Target: a lattice parameter a of 5.803 Å for HgS (zinc blende), within 0.003 Å. Setting varied: share of Hg replaced by Cd. Method: LDA in Quantum ESPRESSO. The data set covers 0, 25, 50, 75 and 100 % and no other settings.

The search begins at 100 %, with a result of 5.767 Å.

The first run used a setting at one end of the range. Its result was too low. Only settings on one side are left. The next run uses 50 % and gives 5.794 Å.

Drawing a straight line through the last two results puts the target near 33 %. The closest setting we can use is 25 %. The result is 5.808 Å.

No available setting works. 25 % gives a result on one side of 5.803 Å and 50 % on the other. They are neighbours. Both miss the tolerance. The nearest result is 5.808 Å, from 25 %. Interpolating between the two gives about 34 %.